We search 14 crystals of space group P-6m2 that contain sulfur for one with a mean nearest-neighbour distance of 2.64 Å, within 0.01 Å. Each candidate is calculated separately with PBE+D3(BJ) in GPAW. We already have the mean atomic mass for each crystal, listed below.

```
candidate     mean atomic mass (u)
TaTeS                       113.54
TaMo2SnSe6S2                 85.79
GaTlS2                       84.56
Hf3ReS8                      81.51
Ti3ReS8                      48.86
Al2SeS                       41.25
VMoTe2S2                     77.70
NbW3S8                       75.08
ReSn3S8                      66.57
VW3S8                        71.58
TaBiS4                       86.36
V2SeS3                       46.17
TaW3S8                       82.41
Mo2Se3S                      76.81
```

Earlier results show a trend for crystals of space group P-6m2 that contain sulfur. A higher mean atomic mass usually comes with a larger mean nearest-neighbour distance. We choose candidates with this in mind.

First candidate: TaBiS4, with 2.61 Å. Too low. Next is TaTeS, whose mean atomic mass is higher, at 113.54 u. The result is 2.64 Å. The result meets the target of 2.64 Å, so this is our crystal.